Screening of crystals of space group P-3m1 for a target elastic constant C13

Calculations with PBEsol in VASP were run one candidate at a time to find which of 9 crystals of space group P-3m1 gives an elastic constant C13 of 53.6 GPa within 2.0 GPa. The volume per atom of each candidate was already known from earlier calculations and is listed below.

| candidate | volume per atom (Å³) |
|---|---|
| SrCd2Bi2 | 31.6 |
| SrCd2Sb2 | 29.7 |
| Sn3Te2S | 28.4 |
| SrCd2As2 | 25.1 |
| Sc3C2Br | 15.4 |
| CrMoN2 | 8.9 |
| Y2SO2 | 16.0 |
| AlIn2Sb3 | 26.0 |
| CaBe2N2 | 9.0 |

For crystals of space group P-3m1, earlier results indicated that the elastic constant C13 was mostly lower where the volume per atom was larger. The search made use of this.

The initial candidate, Sn3Te2S, yielded an elastic constant C13 of 39.1 GPa.

Since the value fell short of the target, AlIn2Sb3 was chosen for its smaller volume per atom of 26.0 Å³. The result was 54.7 GPa.

The requirement was met, and no further crystals were examined.